# Search among crystals of space group I4/mmm that contain aluminium for a given density

This search looked for a crystal among 13 crystals of space group I4/mmm that contain aluminium whose density came to 4.6 g/cm³ within 0.2 g/cm³, calculating each candidate in turn with LDA in VASP 6.6.1.

The candidates and their known values of mean atomic mass were as follows.

```
candidate  mean atomic mass (u)
Al3Ru2                       57
AlAg2                        81
Al                           27
Al3Mo                        44
Al4CuW                       59
Sc3Al2N5                     26
NbAl3                        43
Al4CuMo                      45
KZn2Al2                      45
YAl3N4                       28
Al3W                         66
Al3Os2                       92
Al2Ru                        52
```

Earlier results for crystals of space group I4/mmm that contain aluminium had shown that those with a higher mean atomic mass mostly had a higher density. This guided the choice of candidates.

The first candidate, Al3Mo, gave a density of 5.0 g/cm³. The value lay above the target. NbAl3, with a lower mean atomic mass of 43 u, was calculated next and gave 4.7 g/cm³. With this result, the crystal that had been sought was found after two runs.